At which biaxial strain in the (0001) plane does the band gap of BN (P6_3/mmc) reach 3.539 eV, within 0.006 eV? This is answered here by calculations with rev-vdW-DF2 in Quantum ESPRESSO 7.5. For reference, the available settings are -0.5, 0, +0.5 and +1 %, and no others.

The first run, at 0 %, gives 3.497 eV. This is too low. One run does not show which way to go, so a second run is made at +1 %. It gives 3.418 eV. From the last two runs, a linear estimate gives roughly -0.53 %. The next run is at -0.5 %, the nearest available setting, with a result of 3.538 eV. The value is now close enough to 3.539 eV, and the search ends after three runs.

The following table gathers these runs in the sequence in which they were performed.

```
strain (%)  band gap (eV)
0                   3.497
1                   3.418
-0.5                3.538
```